# Locating the biaxial strain in the (0001) plane at which SiSn3O8 (R-3) reached the desired minimum direct gap

Calculations with vdW-DF2 in SIESTA 5.4.2 were made to find at which biaxial strain in the (0001) plane the minimum direct gap of SiSn3O8 (R-3) would come to 1.04 eV, with a tolerance of 0.02 eV. All structures used here had first been relaxed with PBEsol. No settings other than 0, +0.8, +1.6 and +2.4 % could be used for the runs.

At 0 %, the first calculation yielded 1.25 eV. The first run used the extreme setting at one end of the available range, and its value was already too high. Only settings on one side of it could therefore bring the value down, and the next run used +0.8 %, which gave 1.14 eV. A straight line through the two most recent runs met the target at roughly +1.53 %. Since +1.6 % was the nearest available setting, it was taken next. It gave 1.04 eV. This lay within the tolerance of the target, and the search ended there after three runs.

The entries in the table below follow the sequence in which the calculations were performed.

| strain (%) | minimum direct gap (eV) |
|---|---|
| 0 | 1.25 |
| 0.8 | 1.14 |
| 1.6 | 1.04 |